At what pressure does Mg2ZnCdO4 (P3m1) have a lattice parameter c of 10.542 Å, within 0.010 Å? LDA runs in the unnamed code are used to find out. The available settings are 0, 1.5, 3 and 6 GPa, and nothing in between can be run.

At 0 GPa, the first result is 10.631 Å. Current value: too high. It is known that pressure usually shortens the lattice parameters. Accordingly, 1.5 GPa comes next and gives 10.598 Å. The last two results, joined by a straight line, point to about 4.0 GPa. At 3 GPa, the closest setting, the value is 10.567 Å. Right direction, too short a step. Moving on to 6 GPa gives 10.509 Å. No setting hits the target. 3 GPa and 6 GPa are neighbours, and 10.542 Å lies between their results, but neither result is within the tolerance. Closest is 3 GPa, with 10.567 Å. A straight line between the two reaches 10.542 Å at about 4.3 GPa.